Finding which of the 13 crystals that contain magnesium has a formation energy of -1.98 eV/atom, within 0.07 eV/atom, meant calculating the candidates one after the other, which I did with PBE in VASP.

Earlier calculations give the mean nearest-neighbour distance for every candidate, and I have collected these in the following table.

| candidate | mean nearest-neighbour distance (Å) |
|---|---|
| Mg2Zn3Te4S (Cm) | 2.581 |
| Mg3Zn2CdO6 (Pm) | 2.002 |
| Mg2Zn5CdTe8 (R3m) | 2.709 |
| MgZnO2 (I4_1/amd) | 2.122 |
| Mg6CuS7 (R-3m) | 2.585 |
| Mg8ZnCdO10 (C2/m) | 2.103 |
| MgSc4ZnO8 (F-43m) | 2.069 |
| MgZn2Cd3O6 (P3m1) | 2.061 |
| LaMgTlMoO6 (F-43m) | 2.126 |
| MgSe (zinc blende) | 2.595 |
| MgCd2O3 (P3m1) | 2.105 |
| MgCd5Te5Se (Cm) | 2.771 |
| YMgTl (P-62m) | 3.034 |

In earlier results for crystals that contain magnesium, the ones with a larger mean nearest-neighbour distance mostly have a higher formation energy too, so I picked candidates with that in mind. To begin with I took MgCd2O3, which gave -1.52 eV/atom. Being too high, the result pointed to a crystal with a smaller mean nearest-neighbour distance. That was Mg3Zn2CdO6, at 2.002 Å, with a result of -1.95 eV/atom. That matches -1.98 eV/atom, so this crystal is the one the search was after.